The target is a mean nearest-neighbour distance of 2.569 Å for ReW3 (Pm-3n), within 0.001 Å, and the setting to find is the share of W replaced by Mo. The runs used PBEsol in Quantum ESPRESSO 7.5. The available settings for runs are 0, 33.3, 83.3 and 100 %, and no others.

At 83.3 %, the first run gives 2.555 Å. That is too low, and one run does not show which way to go, so the second run is at 100 %. It gives 2.553 Å. The last step went the wrong way, so the next run is at 0 %, on the other side. It gives 2.570 Å. This lies within the tolerance of the target, which ends the search.